**Finding the biaxial strain in the (100) plane that gives Zr3HfO8 (Pmm2) a target density**

At which biaxial strain in the (100) plane does the density of Zr3HfO8 (Pmm2) come to 7.083 g/cm³, within 0.020 g/cm³? Calculations with PET-OMat-S in UPET answer the question. The data set contains runs at -2, -1, 0, +1 and +2 % only.

The search begins at +1 %, which gives 6.908 g/cm³.

The current value is too low, and stretching a crystal usually lowers its density. The search therefore continues with 0 %, where it finds 6.994 g/cm³.

From a linear estimate through the last two points, the target lies near −1.0 %. We take −1 %, the nearest setting, and get 7.081 g/cm³.

That matches the target of 7.083 g/cm³ within the tolerance, and the search ends after three runs.